Strain along [100] under uniaxial stress as a control on the mean nearest-neighbour distance of Ga4Sb2AsP (Pm)

We ask at which strain along [100] under uniaxial stress the mean nearest-neighbour distance of Ga4Sb2AsP (Pm) reaches 2.473 Å, within 0.001 Å, and answer this with SevenNet-l3i5 calculations in SevenNet. It should be kept in mind that the calculations were restricted to -2.4, -1.2, 0, +1.2 and +2.4 %.

A first calculation at 0 % gives a value of 2.479 Å. The current value is too high, and the physics offers a clear guide here: stretching a crystal usually moves its atoms apart. Following this, the search turns to −1.2 %, where the value is 2.476 Å. The last two runs, joined by a straight line, point to roughly −2.4 %. At −2.4 %, the closest setting available, the value is 2.473 Å. That result is close enough to the target, so no further runs are needed. In total the search took three runs.